# Tuning the strain normal to the plane of HfO2 (Pbca) by biaxial strain in the (001) plane

Using VASP with PBEsol, we searched for the biaxial strain in the (001) plane that brought the strain normal to the plane of HfO2 (Pbca) to 0.555 %, within a tolerance of 0.100 %. Only the settings -1.6, -0.8, +0.8 and +1.6 % were available for the calculations.

The search began at -1.6 %, which gave 1.141 %. It is known that a crystal that is stretched in a plane usually gets thinner across it. As the current value was too high, +0.8 % was tried next and yielded -0.585 %. Drawing a straight line through the last two points gave an estimate of about -0.79 %. The nearest available setting was -0.8 %, which gave 0.578 %. The target of 0.555 % was thus met within the tolerance, and no further runs were made.